This search goes through 13 crystals that contain germanium for a maximum zone-centre phonon frequency without LO shift of 789.7 cm⁻¹, within 20.0 cm⁻¹. SevenNet-l3i5 calculations in SevenNet 0.13.0 treat one candidate at a time.

For every candidate the mean atomic mass is known in advance:

| candidate | mean atomic mass (u) |
|---|---|
| Zr2GePbO6 (P4/mmm) | 56 |
| Ag2PdGeO4 (I-4m2) | 57 |
| Zn2Ge2C3 (R3m) | 45 |
| SiGe3C2 (P6_3/mmc) | 45 |
| ZrHfGe2O8 (Pm) | 45 |
| SiGeSn (Cm) | 73 |
| Ge2SnO6 (C2) | 40 |
| Si5Ge6Sn (Cm) | 58 |
| SiGeSn2O8 (Pmmm) | 39 |
| HfSiGeO6 (P2) | 42 |
| Ni6Ru2Si3Ge (Pm) | 59 |
| CuAu2Ge3 (P-3m1) | 113 |
| Si2GeSn3 (P3m1) | 81 |

Earlier results for crystals that contain germanium suggest that a higher mean atomic mass usually comes with a lower maximum zone-centre phonon frequency without LO shift. The search uses this.

The search starts with Zn2Ge2C3, which gives 614.8 cm⁻¹. Too low. Next comes SiGeSn2O8, with a lower mean atomic mass of 39 u. Result: 801.8 cm⁻¹. A match. Search finished after two runs.